### Crystals that contain aluminium screened for a given minimum direct gap

The task was to find which of 13 crystals that contain aluminium had a minimum direct gap of 1.311 eV, within 0.070 eV. The minimum direct gap was calculated with PBEsol in GPAW 26.7.0 for one candidate at a time. All structures used here had first been relaxed with r2SCAN. For all candidates, the mean atomic mass was available in advance, as listed in the following table.

| candidate | structure | mean atomic mass (u) |
|---|---|---|
| GaAlP2 | P-4m2 | 39.66 |
| Ga3AlAs4 | P-43m | 66.98 |
| AlAgSe2 | P6_3/mmc | 73.20 |
| AlGaIn2N4 | Cm | 47.80 |
| CaTiAl2O6 | R32 | 23.79 |
| Al2InBN4 | P3m1 | 29.45 |
| Al2InSb3 | Imm2 | 89.01 |
| LiTi2AlO6 | Pmm2 | 22.57 |
| AlAgTe2 | I-42d | 97.51 |
| AlGa2P3 | C2 | 43.23 |
| AlGa2InP4 | P-42m | 50.64 |
| AlCuSeS | P-4 | 50.39 |
| ScAl2BiO6 | P-3m1 | 40.39 |

Previous results for crystals that contain aluminium pointed to a smaller minimum direct gap in those with a higher mean atomic mass, and this served as the guide for the search. We started with LiTi2AlO6, which gave 3.016 eV. Because the last result was too high, AlAgSe2, with a higher mean atomic mass of 73.20 u, was calculated next and gave 0.969 eV. Drawing a straight line through the last two results gave a mean atomic mass of about 64.74 u for the target. We chose Ga3AlAs4, whose mean atomic mass of 66.98 u was nearest among those left, and obtained 0.788 eV. With Ga3AlAs4, the result moved away from the target although the rule of thumb suggested otherwise, so the mean atomic mass was not the only factor at work. The search continued. Since the value was too low, the next candidate had a lower mean atomic mass. This was AlCuSeS, with a mean atomic mass of 50.39 u, and it gave 1.290 eV. That result matched 1.311 eV within the tolerance, so the search stopped after four runs.